### Mean nearest-neighbour distance of ZrTiN2 (R-3m) as a function of biaxial strain in the (0001) plane

We want the biaxial strain in the (0001) plane that brings the mean nearest-neighbour distance of ZrTiN2 (R-3m) to 2.193 Å. A deviation of up to 0.001 Å is accepted. The runs use PET-MAD-S 1.6, in UPET. The available settings are -0.8, 0, +0.8 and +1.6 %. No others can be run.

Run one, at +0.8 %, returns 2.206 Å. The current value is too high. It is known that stretching a crystal usually moves its atoms apart. This points towards 0 %, which gives 2.199 Å. From the last two runs, a linear estimate gives roughly -0.69 %. The closest setting we can use is -0.8 %. There the value is 2.193 Å. This is within the tolerance, so the search ends.